The question here is at which pressure the lattice parameter a of Al2TeSe4 (I4/m) reaches 7.604 Å, within 0.010 Å. I answered it with r2SCAN calculations in VASP. Keep in mind that we can run it at 0, 0.5, 1 and 1.5 GPa, and at no other setting.

The first run, at 0 GPa, gave 7.688 Å. Up to now the value is too high. It is known that pressure usually shortens the lattice parameters. Following that, the search moves on to 1 GPa, where the result is 7.538 Å.

A linear estimate from the last two runs gives about 0.56 GPa. The next run was therefore at 0.5 GPa, the nearest available setting, with a result of 7.606 Å. That meets the target within the tolerance, so there was no need to go further. In all, the search used three runs.